Our question is at what biaxial strain in the (001) plane the minimum direct gap of Cs2GePbI6 (Fm-3m) reaches 1.25 eV, allowing a tolerance of 0.01 eV. To answer it, we run calculations with HSE06@PBE in GPAW. For these calculations we started from crystal structures that had been relaxed with PBEsol. Only 0, +1, +2 and +3 % are available as settings for the runs, and any answer must be chosen from among them.

Our first calculation, at +1 %, yields 1.21 eV.

The value falls short of the target, but we need a second point to see the trend. At +2 % we obtain 1.25 eV. That result is close enough to the target, 1.25 eV, and the search ends after two runs.